The task: find the biaxial strain in the (001) plane that gives Be2GeSnAs4 (I-4) a density of 4.913 g/cm³, within 0.010 g/cm³. We use mBEEF in VASP. Only the settings -1, 0, +1 and +2 % are available for a run, and the search stays within them.

Starting at 0 %, we find 5.044 g/cm³.

So far the value is too high. We know that stretching a crystal usually lowers its density. This points to +2 % as the next setting, and it yields 4.910 g/cm³.

The search ends here, since the result matches 4.913 g/cm³ within the tolerance.